Among 10 crystals that contain niobium, we want the one whose mean nearest-neighbour distance lies within 0.030 Å of 2.138 Å. We calculate the mean nearest-neighbour distance for one candidate at a time with HSE06, using the unnamed code.

For each candidate the mean atomic mass is known in advance. The values are as follows.

| candidate | structure | mean atomic mass (u) |
|---|---|---|
| Ta2Nb4C3 | P-3m1 | 85.51 |
| NbO2 | P4_2/mnm | 41.63 |
| TaNb3 | Fm-3m | 114.92 |
| Nb2C | Pnnm | 65.94 |
| NbN | NiAs type | 53.46 |
| Ca3Nb2O8 | C2/m | 33.39 |
| Nb2VC3 | P-3m1 | 45.46 |
| NbIn | R-3m | 103.86 |
| TaNbBi2O8 | P2 | 68.32 |
| ZrHfNb2N4 | P3m1 | 63.94 |

For crystals that contain niobium, previous results indicate that the mean nearest-neighbour distance mostly rises with the mean atomic mass: a higher mean atomic mass tends to mean a larger mean nearest-neighbour distance. The choice of candidate follows this trend.

The calculation for NbN, our first candidate, returns 2.196 Å. To bring the value down toward the target, we try a lower mean atomic mass. Nb2VC3, at 45.46 u, gives 2.158 Å. Target met: Nb2VC3 gives 2.158 Å.